# Searching crystals of space group I4/mcm that contain tellurium for a given lattice parameter c

The aim is a crystal with a lattice parameter c of 7.6387 Å, within 0.0400 Å, chosen from 13 crystals of space group I4/mcm that contain tellurium. Candidates are calculated one by one with PBEsol in the unnamed code.

The table below lists the mean atomic mass of each candidate, which is already known.

| candidate | mean atomic mass (u) |
|---|---|
| GaInTe2 | 109.9 |
| AlInTe2 | 99.3 |
| ScTlTe2 | 126.1 |
| GaAuTe2 | 130.5 |
| GaTe | 98.7 |
| GaAgTe2 | 108.2 |
| InTlTe2 | 143.6 |
| InTe | 121.2 |
| YTlTe2 | 137.1 |
| KLuTe2 | 117.3 |
| GaTlTe2 | 132.3 |
| KAlTe2 | 80.3 |
| TlBiTe2 | 167.1 |

Earlier results tell me that, for crystals of space group I4/mcm that contain tellurium, the lattice parameter c mostly follows the mean atomic mass. This guides which candidate I try next.

My first choice is InTlTe2, with a result of 7.1316 Å. The value falls short, so I look for a higher mean atomic mass and pick TlBiTe2, at 167.1 u. Its result is 7.6692 Å. That is within the tolerance, so this is the crystal I was looking for.